### The biaxial strain in the (100) plane at which ZrHf3Se2S6 (Cm) reaches a target band gap

Target: a band gap of 0.69 eV for ZrHf3Se2S6 (Cm), within 0.02 eV, reached by adjusting the biaxial strain in the (100) plane. Method: PBE+D3(BJ), in GPAW. Calculations are available only at the following settings: -1.2, 0, +1.2 and +2.4 %.

Starting at 0 %, the result is 0.40 eV.

This is too low. One run does not show which way to move, so a second run is made at +2.4 %. It gives 0.68 eV. The result lies close enough to the target of 0.69 eV, and the search stops after two runs.